# Searching crystals that contain sulfur for a given band gap

The question here is which of 9 crystals that contain sulfur has a band gap of 1.55 eV, within 0.20 eV. We calculate the band gap one candidate at a time with PBE in the unnamed code. These calculations use structures that were relaxed with a different method, PBEsol. Here is the mean atomic mass of each candidate, known before the search starts.

```
candidate,structure,mean atomic mass (u)
Cd4Se3S,Cm,89.83
Zn4Se3S,Cm,66.31
Na6S5O,P31m,26.19
Na2SO4,Fddd,20.29
FeCoS2,Imm2,44.72
Ag2SO4,Fddd,44.54
Li2SO4,Fddd,15.71
Hg4Se3S,Cm,133.92
TaVS5,Pm,56.03
```

Among crystals that contain sulfur, earlier results show that a higher mean atomic mass mostly comes with a smaller band gap. This guides which candidate we try next.

Our first choice is Na2SO4, and we get 5.21 eV. The result exceeds the target, so a higher mean atomic mass is needed. Cd4Se3S has 89.83 u and gives 0.73 eV. A straight line through the two latest results crosses the target at a mean atomic mass of about 77.10 u. So we pick Zn4Se3S, with 66.31 u, and get 1.50 eV. We can stop here. Zn4Se3S comes out at 1.50 eV, which is on target, after three runs.